The question was which of 12 crystals of the Cu3Au type would give a shear modulus of 30.04 GPa, with a tolerance of 7.00 GPa. Candidates were calculated one after the other with PBEsol in VASP. The mean nearest-neighbour distance of each candidate was already known from earlier calculations and is listed below.

| candidate | mean nearest-neighbour distance (Å) |
|---|---|
| Co3Ag | 2.57 |
| GdPt3 | 2.89 |
| Mn3Fe | 2.43 |
| RhIr3 | 2.70 |
| NbPt3 | 2.79 |
| Sr3Ca | 4.11 |
| AlPb3 | 3.39 |
| VZn3 | 2.66 |
| Ag3Hg | 2.92 |
| LiPt3 | 2.71 |
| Ru3W | 2.70 |
| Zn3Sn | 2.91 |

The choice of the next candidate followed earlier results for crystals of the Cu3Au type, in which a larger mean nearest-neighbour distance was mostly accompanied by a lower shear modulus.

1. The first candidate was NbPt3, whose shear modulus came out at 89.98 GPa.
2. With the result too high, we chose AlPb3, whose mean nearest-neighbour distance of 3.39 Å was larger. Its calculation gave 9.05 GPa.
3. Since the value was too low, the next candidate had a smaller mean nearest-neighbour distance. This was Ag3Hg, with a mean nearest-neighbour distance of 2.92 Å, and it gave 28.01 GPa.

This crystal met the requirement, and no further candidates were checked.